Among 12 crystals that contain titanium, we look for a minimum direct gap of 1.84 eV, within 0.10 eV. One candidate at a time, BLYP calculations in VASP give the minimum direct gap.

The following table gives the volume per atom of the candidates, taken from earlier calculations.

```
candidate	volume per atom (Å³)
TiSi2O6 (C222)	16.3
PbTiO3 (cubic perovskite)	12.8
TiSiO4 (F-43m)	21.3
TiSiC2 (R3m)	12.2
Ti3SnO8 (Immm)	11.5
Ba2TiSnO6 (P4/mmm)	14.4
TiGe2SnO6 (P4/mmm)	13.0
Sr2TiSnO6 (P4/mmm)	13.5
TiSiC2 (P-4m2)	12.2
Sr2TiSnO6 (Pmm2)	13.6
Ba2TiSnO6 (Pmm2)	14.6
TiSnPb2O6 (P4/mmm)	13.7
```

Earlier results for crystals that contain titanium show that those with a larger volume per atom mostly have a larger minimum direct gap. We use this to guide the choice.

First comes TiSiC2 (R3m), with a result of 1.39 eV.

Since the value is too low, we try Sr2TiSnO6 (Pmm2), which has a larger volume per atom (13.6 Å³). It gives 2.69 eV.

From the last two points, a straight line gave about 12.7 Å³ for the volume per atom at the target. PbTiO3, with 12.8 Å³, was nearest among those left and gave 1.68 eV.

Fitting a straight line to the last two results gives about 12.9 Å³ for the volume per atom. The closest candidate left is TiGe2SnO6 (13.0 Å³), which yields 1.80 eV.

This crystal meets the target of 1.84 eV, so the search ends after four runs.